**Finding the biaxial strain in the (110) plane that sets the volume per atom of ZnS (zinc blende)**

We wish to know the biaxial strain in the (110) plane at which the volume per atom of ZnS (zinc blende) comes to 19.394 Å³, give or take 0.030 Å³. Calculations with PBEsol+D3(BJ), carried out in SIESTA, will settle the question. We are restricted to the settings -1.5, -0.75, 0, +0.75 and +1.5 %, since runs are possible at these and at no others.

At 0 % the calculation gives 19.057 Å³.

It is known that stretching a crystal usually gives it more volume. With the present result too low, that points us towards +1.5 %, and the calculation there gives 19.391 Å³.

That result is close enough to the target of 19.394 Å³, and the search ends after two runs.